Which of 10 crystals that contain nickel has a maximum zone-centre phonon frequency without LO shift of 212 cm⁻¹, within 10 cm⁻¹? We calculated the maximum zone-centre phonon frequency without LO shift with MACE-MPA-0 in MACE, one candidate at a time. Earlier calculations provide the mean nearest-neighbour distance for all candidates, as summarised below.

```
candidate,structure,mean nearest-neighbour distance (Å)
Al2Ni7Sn2,P-6m2,2.42
HfCoNi2Si4,Pm,2.34
Al3Ni2Au3,P4mm,2.59
CoNi3Sn4,P2/m,2.59
In3Ni3Sb2,Pmm2,2.60
NiPtSe2,P-3m1,2.60
CoNiB2,P4/mmm,2.14
Ni3Cu3Sn2,Pmm2,2.60
Li2ZrNiO4,C2/m,2.08
Fe2CoNiB2,Fmm2,2.14
```

For crystals that contain nickel, earlier results indicate that the maximum zone-centre phonon frequency without LO shift is mostly lower where the mean nearest-neighbour distance is larger. The search made use of this relation.

The first candidate, Li2ZrNiO4, gives a maximum zone-centre phonon frequency without LO shift of 551 cm⁻¹.

With the value above the target, the search moved to In3Ni3Sb2, a crystal with a larger mean nearest-neighbour distance (2.60 Å), which gives 215 cm⁻¹.

This agrees with the target of 212 cm⁻¹ within the tolerance, so this crystal is the one sought, identified after two runs.